**Crystals of space group R3m: search for a set shear modulus**

The aim was to find which of 13 crystals of space group R3m had a shear modulus of 85 GPa, within 5 GPa. The shear modulus was calculated with PET-OMat-S in UPET, one candidate at a time. The volume per atom of each candidate was known from earlier calculations and is listed in the table below.

```
candidate   volume per atom (Å³)
AlIn6As2P5                 26.45
Y3Sc2Al2N7                 11.99
VGaGeC                     15.68
Al7As6P                    23.15
ZrTiWC2                    12.89
ZnSiSb2                    28.70
Au3Pt4                     16.50
HfWCN                      11.21
MgHg3SeS3                  26.86
Y2Ni2BiSb                  22.05
Si2Ge7Sn                   24.27
ZrTi4V2N7                   9.72
V2NiRuSi2                  14.61
```

Since earlier results for crystals of space group R3m had mostly paired a larger volume per atom with a lower shear modulus, this relation was used to pick the next candidate.

ZrTiWC2 was calculated first and gave 117 GPa. This was too high, so a crystal with a larger volume per atom came next: Au3Pt4, with 16.50 Å³. It gave 31 GPa. From the last two results, a straight line gave a volume per atom of roughly 14.23 Å³ for the target. V2NiRuSi2, with 14.61 Å³, was nearest among those left and gave 61 GPa. The search ended without a match. From the results so far and the rule that guided the search, the wanted crystal was expected to have a volume per atom between 12.89 Å³ and 14.61 Å³, but none of the untried candidates fell in that range. The closest result was that of V2NiRuSi2, at 61 GPa.